### Which pressure yields the wanted volume per atom in Ti3Al2Mo3C4 (P3m1)

The goal is the pressure at which Ti3Al2Mo3C4 (P3m1) has a volume per atom of 11.610 Å³, to within 0.030 Å³. Each run uses PBEsol in VASP 6.6.1. The choice of setting is limited to 0, 2.5, 5, 7.5 and 10 GPa.

The first run, at 0 GPa, gives 12.143 Å³. Current value: too high. Because pressure lowers the volume per atom, we move to 5 GPa. Result: 11.864 Å³.

By a linear estimate, the target lies at about 9.6 GPa. The closest available setting is 10 GPa, and it gives 11.616 Å³. That is within the tolerance, so no further run is needed. Total: three runs.